### ZrHfCN (R3m): biaxial strain in the (10-10) plane required for a given volume per atom

Calculations with PBEsol in VASP 6.6.1 are used to find the biaxial strain in the (10-10) plane at which the volume per atom of ZrHfCN (R3m) equals 11.82 Å³ to within 0.03 Å³. Only -3.6, -2.4, -1.2 and 0 % are available as settings for the runs.

Starting at 0 %, the result is 12.04 Å³. Status: the value is too high. It is known that stretching a crystal usually gives it more volume. Setting -1.2 % lies on the side this indicates, and its result is 11.84 Å³. The search ends here, since the result is close enough to the target. Total: two runs.